Calculations with LDA (CP2K) were run on one candidate after the other to find which of 14 crystals of space group P3m1 has a minimum direct gap of 1.72 eV, with a tolerance of 0.20 eV. The volume per atom of each candidate, known from earlier calculations, is listed in the following table.

\begin{tabular}{lr}
\hline
candidate & volume per atom (Å³) \\
\hline
Zn2HgSeS2 & 21.7 \\
SnC & 15.2 \\
AlB3N4 & 6.8 \\
Si3CO8 & 14.9 \\
ZrSnSe2S2 & 22.7 \\
ZrSi3O8 & 19.5 \\
ZrPCl & 22.0 \\
ZnCd3Te4 & 32.0 \\
Cd5HgS6 & 24.5 \\
In2BN3 & 12.1 \\
Si3PbC4 & 11.7 \\
Zn3Se2S & 20.8 \\
AlGaInP3 & 21.5 \\
Ga3InSe3S & 24.0 \\
\hline
\end{tabular}

For crystals of space group P3m1, earlier results indicate that the minimum direct gap is mostly smaller where the volume per atom is larger. This relation was used to choose candidates.

Calculation starts with Cd5HgS6, which gives 0.48 eV. Since the value falls short, a candidate with a smaller volume per atom comes next. That is ZrSi3O8 (19.5 Å³), which gives 4.61 eV. Next, ZrSnSe2S2 is chosen, since its volume per atom of 22.7 Å³ lies nearest to 23.0 Å³, where a straight line through the last two results meets the target. It gives 1.13 eV. Joining the last two results by a straight line gives an estimated volume per atom of about 22.2 Å³, and ZrPCl, with 22.0 Å³, is the closest candidate left. Its result is 1.81 eV. This crystal is therefore the one sought, and the search ends here.